# Share of Se replaced by S as a means of adjusting the effective hole mass of CsYHgSe3 (Cmcm)

We searched for the share of Se replaced by S at which the effective hole mass of CsYHgSe3 (Cmcm) equals 0.40 mₑ to within 0.01 mₑ. All runs used PBEsol as implemented in VASP 6.6.1. The calculations are limited to 0, 16.7, 50, 83.3 and 100 %.

The first run, at 100 %, gave 0.61 mₑ. Starting at the limit of the range, the first run gave too high a value. The remaining settings all lie on one side of it. Of these, 50 % comes next. Its run gives 0.46 mₑ.

From the last two runs, a linear estimate puts the target at about 30 %. The run at the nearest setting, 16.7 %, yielded 0.44 mₑ. The direction was right, but the step too small. We therefore continued to 0 % and obtained 0.40 mₑ. This meets the tolerance. In total, the search required four runs.